Finding the share of Zn replaced by Cu that gives ZnO (rock salt) a target mean nearest-neighbour distance

We want the mean nearest-neighbour distance of ZnO (rock salt) to come to 2.1560 Å, give or take 0.0030 Å, and we look for the share of Zn replaced by Cu that does this. Each run is a SevenNet-l3i5 calculation in SevenNet 0.13.0. We can only run the calculation at the following settings: 0, 25, 50, 75 and 100 %.

Our first calculation is at 100 %. It gives 2.1185 Å. The first run used a setting at one end of the range, and its value came out too low. That leaves only settings on one side, so the next run uses 50 %, which gives 2.1317 Å. The direction was right, the step too short. At 0 %, further on, the result is 2.1690 Å. From the last two runs, a straight line suggests 17 %. We take the nearest available setting, 25 %, and obtain 2.1551 Å. This is close enough to 2.1560 Å, so the search is complete after four runs.